**How I picked one of the films that contain tellurium for its ionisation energy**

The question is which of 11 films that contain tellurium has an ionisation energy of 5.14 eV, within 0.04 eV. I calculated the ionisation energy one candidate at a time with r2SCAN in VASP. I took the crystal structures from an earlier relaxation with PBE and did not relax them again.

I collected the band gap of the candidates from earlier calculations in this table:

```
candidate        crystal structure                     film  band gap (eV)
Pb3TeSeS(11-20)               P3m1                    8.9 Å          1.487
Cd2TeSe(11-20)                P3m1                    4.5 Å          2.522
InTe(100)                   I4/mcm                   12.9 Å          0.575
In2TeC(11-20)                  R3m                    8.0 Å          0.795
Ge3TeSeS(010)                   Cm                   10.0 Å          0.856
AgInTe2(110)                 I-42d                    7.0 Å          1.341
HfGeTe4(110)                Cmc2_1                    3.8 Å          1.481
Pb5TeS4(11-20)                R-3m                    8.6 Å          1.555
ZnTe(11-20)               wurtzite                   10.9 Å          2.349
Si7Te2S12(110)                   –  14 Å, Te at the surface          1.902
MgCd2Te3(11-20)               P3m1                    9.3 Å          2.149
```

For films that contain tellurium, earlier results show that those with a larger band gap mostly have a higher ionisation energy, so I used that to guide the choice.

I began with HfGeTe4(110). Its ionisation energy comes out at 5.24 eV. This is too high, so a crystal with a smaller band gap is next: AgInTe2(110), with 1.341 eV. It gives 5.47 eV. That result for AgInTe2(110) goes against the trend, so the band gap alone doesn't decide it. I continued from this point. With the value too high, the next candidate is In2TeC(11-20), with a smaller band gap (0.795 eV). It yields 5.02 eV. A linear estimate from the last two results gives a band gap of roughly 0.941 eV, so I went with Ge3TeSeS(010) (0.856 eV), the closest left, and got 5.14 eV. So this is the crystal I was looking for.